I want to find, among 10 crystals of space group P2, one with a band gap of 4.40 eV within 0.20 eV. Each candidate is calculated separately with r2SCAN in VASP.

The table below shows the volume per atom for every candidate, taken from earlier calculations.

\begin{tabular}{lr}
\hline
candidate & volume per atom (Å³) \\
\hline
YScTaNbO8 & 12.16 \\
Si3SnO8 & 8.66 \\
HfSi2GeO8 & 10.23 \\
ScTa2InO8 & 11.95 \\
LaTiTaNbO8 & 12.71 \\
LuScNb2O8 & 12.03 \\
ZrTiV4Si12 & 13.44 \\
ZrWSi4 & 14.81 \\
LaScTa2O8 & 12.85 \\
GeSnO4 & 16.19 \\
\hline
\end{tabular}

In earlier results for crystals of space group P2, the band gap is mostly smaller when the volume per atom is larger. This tells me which candidate to try.

1. For ZrTiV4Si12, my first candidate, I obtain 0.00 eV.
2. Too low. I move to a smaller volume per atom and choose Si3SnO8 (8.66 Å³), which gives 4.66 eV.
3. The result is above the target. Next I try HfSi2GeO8, whose volume per atom is larger (10.23 Å³), and obtain 4.47 eV.

With 4.47 eV, HfSi2GeO8 is close enough to 4.40 eV. The search took three runs.